The biaxial strain in the (001) plane at which the band gap of HfSn3O8 (C222) reaches 3.22 eV, within 0.01 eV, is determined from calculations with r2SCAN in VASP 6.6.1. Only the settings -2.25, -1.5, -0.75 and 0 % could be sampled in the runs.

The search is started at −1.5 %, which yields 3.25 eV. With the value too high and the direction of change not yet known, a second setting, 0 %, is tried. This gives 3.18 eV. A straight line through the last two results reaches the target at about −0.86 %. The nearest available setting, −0.75 %, gives 3.22 eV. The result therefore agrees with the target of 3.22 eV within the tolerance, so no further runs were made. In total, three runs were required.